Matching a target shear modulus within a set of crystals of space group Pm-3n

We have 8 crystals of space group Pm-3n and want the one with a shear modulus of 37.33 GPa, allowing 0.90 GPa. The shear modulus is calculated with r2SCAN in VASP for one candidate at a time. For each candidate, the mean nearest-neighbour distance is known from earlier calculations, as shown in the table.

| candidate | mean nearest-neighbour distance (Å) |
|---|---|
| Ta3Au | 2.68 |
| Fe3As | 2.38 |
| Nb3Sb | 2.72 |
| MgO | 1.97 |
| PtW3 | 2.58 |
| Nb3Pt | 2.66 |
| Nb3Si | 2.64 |
| Ta3Sb | 2.72 |

Earlier results tell us something useful here: among crystals of space group Pm-3n, the shear modulus is mostly higher when the mean nearest-neighbour distance is larger. The choice of candidates follows this trend.

1. For Ta3Au, our first candidate, the calculation gives 78.66 GPa.
2. The value is too high, so we choose Fe3As, which has a smaller mean nearest-neighbour distance of 2.38 Å. The calculation gives 69.00 GPa.
3. Since we are above the target, we move to a smaller mean nearest-neighbour distance and try MgO, with a mean nearest-neighbour distance of 1.97 Å. This gives 36.79 GPa.

That is close enough to the target of 37.33 GPa, so the search ends with this crystal after three runs.